Calculations with PBE in CP2K 2026.2 are used to find the pressure at which TiSnPb2O6 (P4/mmm) has a density of 8.646 g/cm³, to within 0.030 g/cm³. Calculations are available for 0, 3, 6 and 12 GPa only.

Starting at 0 GPa, a value of 8.338 g/cm³ is obtained.

It is known that pressure raises the density. As the current value is too low, 6 GPa is run next and gives 8.651 g/cm³.

This is within the tolerance, and the search is ended.

Interpolation between the runs places exactly 8.646 g/cm³ at about 5.90 GPa.